Among 10 crystals of space group R-3, one is wanted with an elastic constant C11 of 277 GPa, give or take 9 GPa. The elastic constant C11 comes from SevenNet-0 calculations in SevenNet, run for one candidate at a time.

Here are the candidates together with their formation energy, as found in earlier calculations.

```
candidate  formation energy (eV/atom)
TaNbAg2O6                       -1.91
Zr3Au4                          -0.53
ZnSiO3                          -2.16
TlAgGe2O6                       -1.09
NbGa10Mo                        -0.16
ZnGeO3                          -1.59
Li2IrOsO6                       -1.27
Sm2TiAlO6                       -3.22
NaAuC2N2                        -0.11
TaPb2BiO6                       -1.78
```

Earlier results for crystals of space group R-3 show that those with a higher formation energy mostly have a lower elastic constant C11, which helps guide the choice. The search starts with Li2IrOsO6, which gives 201 GPa. Since the result is below the target, a crystal with a lower formation energy comes next. ZnSiO3, at -2.16 eV/atom, gives 388 GPa. From a straight line through the last two points, the target corresponds to a formation energy of roughly -1.63 eV/atom. Among the remaining crystals, ZnGeO3 with -1.59 eV/atom comes closest. It gives 313 GPa. After three runs, the search ends without a match. The results so far and the rule that guided the search point to a formation energy between -1.59 eV/atom and -1.27 eV/atom, but none of the untried candidates falls in that range. The closest result was that of ZnGeO3, at 313 GPa.